The target is a density of 10.1 g/cm³ for WTeS (P-6m2), with a tolerance of 0.1 g/cm³. We vary the pressure and compute each setting with PBE+D3(BJ) in GPAW. We restrict the calculations to the settings 0, 1.5, 3 and 6 GPa, since the setup admits no others.

We begin with a run at 0 GPa. It gives 9.3 g/cm³.
So far the value is too low. We know that pressure raises the density. The next run therefore uses 1.5 GPa and returns 9.5 g/cm³.
Drawing a straight line through the last two results, we expect the target at about 6.0 GPa. The run at 6 GPa, the nearest setting, yields 10.1 g/cm³.
The value falls within the tolerance. We stop the search.